At which pressure does the lattice parameter c of ZnS (wurtzite) reach 5.993 Å, within 0.020 Å? Calculations with PBEsol in GPAW answer this. The settings available for runs are 0, 4, 8 and 16 GPa, and no others.

First run: at 0 GPa, the value is 6.206 Å. The current value is too high. The next setting follows from physics, because pressure usually shortens the lattice parameters. We choose 4 GPa. It yields 6.120 Å. A linear estimate from the last two runs points to about 9.9 GPa. We run at 8 GPa, the closest setting available. The result is 6.050 Å. The last step went the right way but not far enough. The next run goes further, to 16 GPa. It gives 5.945 Å. Neither 8 GPa nor 16 GPa gives a result within the tolerance. Their results lie on either side of 5.993 Å. Of the two, 16 GPa comes closer, with 5.945 Å. A straight line through both results meets the target at about 12.3 GPa.